AlGaSbAs (R3m): the pressure that gives a volume per atom of 25.62 Å³ within 0.06 Å³ is sought. Each run uses PBE in CP2K. Only 0, 1, 2 and 3 GPa are open for calculation.

The first calculation, at 0 GPa, returns 26.93 Å³.

As pressure lowers the volume per atom, a value that is too high calls for a step toward 1 GPa. That run gives 26.47 Å³.

A straight line through the last two runs reaches the target near 2.8 GPa. Nearest available setting 3 GPa gives 25.64 Å³.

That meets the target of 25.62 Å³ within tolerance. Search closed after three runs.